Among 10 crystals that contain gallium, one with a formation energy of -0.09 eV/atom, within 0.02 eV/atom, was sought by calculating candidates in sequence with MACE and MACE-MPA-0. I list below the mean nearest-neighbour distance of the candidates, as known from earlier calculations.

| candidate | structure | mean nearest-neighbour distance (Å) |
|---|---|---|
| Ga3InTe4 | I422 | 2.86 |
| AlGa4InN6 | Cm | 1.95 |
| Sc2Ga2As3N | I4/mmm | 2.36 |
| Al2Ga2SiCO2 | P3m1 | 1.99 |
| GaFe3 | Cu3Au type | 2.59 |
| AlGa2InP2N2 | P2 | 2.11 |
| Ga2O3 | R3m | 1.97 |
| AlGa7Sb6N2 | R3m | 2.41 |
| Ga4Ni3 | C2/m | 2.44 |
| GaIn2AsP2 | Imm2 | 2.48 |

Earlier results for crystals that contain gallium show that those with a larger mean nearest-neighbour distance mostly have a higher formation energy, and I used this to guide the choice. I began with Ga2O3, which gave -1.93 eV/atom. The value was too low. GaFe3 has a larger mean nearest-neighbour distance (2.59 Å) and gave -0.09 eV/atom. This crystal is the one that was sought, and the search ended after two runs.